Using SevenNet-l3i5 in SevenNet, the transverse speed of sound of 9 crystals of the Cu3Au type that contain platinum is calculated one at a time until one comes to 1.99 km/s, within 0.03 km/s. We already have the volume per atom of each candidate from earlier calculations. I have listed them here:

| candidate | volume per atom (Å³) |
|---|---|
| Cu3Pt | 12.91 |
| Ag3Pt | 17.27 |
| ZrPt3 | 16.67 |
| Au3Pt | 17.34 |
| FePt3 | 14.80 |
| Pd3Pt | 15.46 |
| Ni3Pt | 12.15 |
| AgPt3 | 16.10 |
| MnPt3 | 15.22 |

The choice was guided by earlier results for crystals of the Cu3Au type that contain platinum, where those with a larger volume per atom mostly had a lower transverse speed of sound.

The first candidate was Ni3Pt, with a transverse speed of sound of 2.46 km/s. Too high, so the search moved to a larger volume per atom. The next candidate, FePt3 with 14.80 Å³, gave 2.39 km/s. The result lies above the target. The next candidate was ZrPt3, with a larger volume per atom of 16.67 Å³, and it gave 1.98 km/s. That matches the target of 1.99 km/s within the tolerance, so this is the crystal I was looking for. It took three runs to find it.